The task is to find the pressure at which Pb2SeS (R-3m) has a density of 8.539 g/cm³, to within 0.010 g/cm³. The calculations use LDA in CP2K 2026.2. The data set covers the settings 0, 0.5, 1 and 2 GPa and no others.

The first run, at 0 GPa, gives 8.472 g/cm³.

Because pressure raises the density, a result that is too low tells us which side to search on. The next run uses 1 GPa and gives 8.610 g/cm³.

From the last two runs, a linear estimate places the target at roughly 0.49 GPa. The next run is at 0.5 GPa, the closest available setting, and yields 8.542 g/cm³.

The value is within the tolerance, which completes the search after three runs.